The biaxial strain in its plane is varied until the calculated mean nearest-neighbour distance of InBiSe3 (single layer) comes within 0.001 Å of 2.786 Å. All runs use PBEsol in GPAW 26.7.0. The admissible settings for a run are limited to 0, +0.75, +1.5 and +3 %.

At 0 %, the first run yields 2.779 Å.

At this stage the result was too low. It is known that stretching a crystal usually moves its atoms apart. Accordingly, the search moved to +0.75 %, where the calculated value was 2.786 Å. This satisfies the tolerance. In total the search comprised two runs.